# Biaxial strain in the (0001) plane as a means of setting the volume per atom of AlBPN (P-6m2)

The aim here is to find the biaxial strain in the (0001) plane for which AlBPN (P-6m2) has a volume per atom of 14.218 Å³, within 0.030 Å³, using PBE+D3(BJ) calculations in Quantum ESPRESSO 7.5. Runs are limited to -0.75, 0, +0.75 and +1.5 %, and no intermediate settings are available.

Starting at 0 %, we obtain 14.047 Å³.

So far the value is too low. It is known that stretching a crystal usually gives it more volume. The search therefore moves to +0.75 %, which gives 14.226 Å³.

The result is within the tolerance of the target value, so no further runs are needed.